We search 13 crystals of two elements for one with a minimum direct gap of 3.2 eV, give or take 0.2 eV, running HSE06@PBE in GPAW 26.7.0 for one candidate at a time. We take structures that were relaxed beforehand with LDA, not with the method of these calculations. The mean atomic mass is already known for every candidate:

```json
[
  {"candidate": "ZrO2", "structure": "I4_1/amd", "mean atomic mass (u)": 41.07},
  {"candidate": "Rb2Te", "structure": "P6_3/mmc", "mean atomic mass (u)": 99.51},
  {"candidate": "Si3N4", "structure": "P6_3/m", "mean atomic mass (u)": 20.04},
  {"candidate": "Ge3N4", "structure": "P31c", "mean atomic mass (u)": 39.13},
  {"candidate": "SrO", "structure": "rock salt", "mean atomic mass (u)": 51.81},
  {"candidate": "ZrO2", "structure": "fluorite", "mean atomic mass (u)": 41.07},
  {"candidate": "WO3", "structure": "ReO3 type", "mean atomic mass (u)": 57.96},
  {"candidate": "SiSn", "structure": "R-3m", "mean atomic mass (u)": 73.40},
  {"candidate": "MgO", "structure": "P4_2/mnm", "mean atomic mass (u)": 20.15},
  {"candidate": "Na2O", "structure": "Pn-3m", "mean atomic mass (u)": 20.66},
  {"candidate": "HfO2", "structure": "rutile", "mean atomic mass (u)": 70.16},
  {"candidate": "Si3N4", "structure": "P31c", "mean atomic mass (u)": 20.04},
  {"candidate": "SnC", "structure": "P6_3mc", "mean atomic mass (u)": 65.36}
]
```

The choice follows a trend from earlier results: in crystals of two elements, the mean atomic mass and minimum direct gap mostly move in opposite directions, so a higher mean atomic mass points to a smaller minimum direct gap.

Si3N4 (P6_3/m) goes first, with a minimum direct gap of 6.1 eV. Above target, so a higher mean atomic mass is next: WO3 (57.96 u) gives 3.2 eV. That settles it. This crystal is the one sought, found after two runs.